Selecting among crystals that contain aluminium by mean nearest-neighbour distance

This section follows a search through 12 crystals that contain aluminium for a mean nearest-neighbour distance of 2.4956 Å, with a tolerance of 0.0400 Å, where each candidate was calculated in turn with rSCAN in GPAW 26.7.0. The candidates are listed below together with their mean atomic mass, known in advance.

```
candidate	structure	mean atomic mass (u)
TaAl	WC type	104.0
AlP	zinc blende	29.0
YAl2GaN4	P3m1	33.6
AlGa2N3	I-4m2	34.7
LuAl2GaO6	Cm	39.5
AlGa2InP4	Pm	50.6
TaAl10Cu	R-3	42.9
AlB2As3	I-4m2	45.6
Nb3Al	Pm-3n	76.4
TiAl	WC type	37.4
AlP	wurtzite	29.0
YAlP2	P3m1	44.5
```

For crystals that contain aluminium, previous results indicate that the mean nearest-neighbour distance is mostly larger when the mean atomic mass is higher, and the search made use of this.

The first candidate is YAl2GaN4, whose mean nearest-neighbour distance comes out as 1.9443 Å. Being too low, the result leads to Nb3Al, a candidate with a higher mean atomic mass of 76.4 u. Its calculation gives 2.6637 Å. Since the result lies above the target, the next candidate has a lower mean atomic mass. It is AlGa2InP4, at 50.6 u, and it gives 2.3872 Å. No untried candidate lies in the range where the search now points. The results so far, read together with the guiding rule, indicate a mean atomic mass between 50.6 u and 76.4 u for the wanted crystal, and every candidate not yet computed lies outside it. The search therefore concludes here, with AlGa2InP4 at 2.3872 Å as the closest result.